At which isotropic strain does the pressure of Fe2Si (P-3m1) reach 46.6 GPa, within 1.0 GPa? Calculations with PBEsol in the unnamed plane-wave code answer this. Runs can only be done at -4.57, -4.33, -1.36 and +0.81 %.

The first run, at −1.36 %, gives 11.7 GPa.

So far the result is too low. It is known that compressing the lattice raises the pressure. This points to −4.57 % as the next setting, which gives 49.6 GPa.

A linear estimate from the last two runs points to about −4.32 %. The closest setting on offer is −4.33 %. It gives 46.2 GPa.

This is within the tolerance, and the search ends after three runs.

The table below lists every run described above, in the order in which it was made.

| strain (%) | pressure (GPa) |
|---|---|
| −1.36 | 11.7 |
| −4.57 | 49.6 |
| −4.33 | 46.2 |